Using HSE06@PBE in GPAW 26.7.0, we look for the strain along [001] under uniaxial stress that gives ZrHfO4 (P-4m2) a band gap of 6.330 eV, within 0.004 eV. The crystal structures had been relaxed beforehand with another method, PBEsol. Only a discrete set of settings can be examined here, namely 0, +0.8, +1.6 and +2.4 %.

The first run, at +1.6 %, gives 6.359 eV. This is too high, and a single run does not tell us in which direction to move, so a second run is made at +2.4 %. It gives 6.382 eV. The last two runs, joined by a straight line, point to roughly +0.59 %. At +0.8 %, the nearest available setting, the result is 6.330 eV. This lies within the tolerance of the target, so the search ends after three runs.